The aim is to locate the pressure for which CdPbTeS (P4/mmm) has a lattice parameter c of 5.848 Å, accurate to 0.003 Å, and UPET calculations at the PET-OMat-S level serve this purpose. Calculations are available only at 0, 0.5, 1 and 2 GPa, so the answer has to be drawn from these settings.

The opening run is made at 1 GPa and returns 5.819 Å.

The result so far was too low, and since pressure usually shortens the lattice parameters, the next run used 0 GPa, which gave 5.849 Å. This value is within the tolerance of the target, so no further runs were needed, and the search was complete after two runs.